Which of 12 crystals that contain iron has a net spin moment per atom of 1.375 μB, within 0.060 μB? We calculate the net spin moment per atom for one candidate at a time with PBEsol in the unnamed code.

We already know the mean nearest-neighbour distances from earlier calculations. They are:

```
candidate           mean nearest-neighbour distance (Å)
V3Fe3Co2 (P-4m2)                                  2.432
Mn2FeAgO6 (R3)                                    1.900
MnFe3Co4B4 (Amm2)                                 2.099
GdFe5 (P6/mmm)                                    2.478
LiFeS2 (C2/m)                                     2.343
La2AlFeO6 (Fm-3m)                                 2.034
FeNi (Pmma)                                       2.464
Fe5Cu4Pt (P4/mmm)                                 2.533
FePt3B4 (Pm)                                      1.997
Fe3Ni5Pt3Ir (Pmmm)                                2.518
Fe3CoNi5Pt3 (Pmmm)                                2.512
LaTbFeCo3 (R3m)                                   2.562
```

For crystals that contain iron, earlier results show that a larger mean nearest-neighbour distance mostly goes with a larger net spin moment per atom. This guides the choice.

The first calculation, for V3Fe3Co2, gives a net spin moment per atom of 1.033 μB. The result falls short of the target, so a larger mean nearest-neighbour distance is needed. Fe5Cu4Pt has 2.533 Å and gives 1.348 μB. This is the crystal we looked for.